Calculations with PBEsol, run in VASP, are used to find the biaxial strain in the (001) plane at which FeCoNiPd (P2/m) has a Fermi velocity of 3.108 ×10⁵ m/s to within 0.006 ×10⁵ m/s. The choice of setting is confined to -0.5, 0, +0.5 and +1 %.

First run: 3.195 ×10⁵ m/s at 0 %. This is too high, and one run does not show which way to move, so a second run is made at −0.5 %. It gives 3.238 ×10⁵ m/s. Drawing a straight line through the last two results gives about +1.01 %, so the next run is at +1 %, the nearest setting. It gives 3.111 ×10⁵ m/s. That is close enough to 3.108 ×10⁵ m/s, and the search finishes here.

For reference, the runs are tabulated here in the sequence in which they were made.

```
strain (%)	mean Fermi velocity (×10⁵ m/s)
0	3.195
-0.5	3.238
1	3.111
```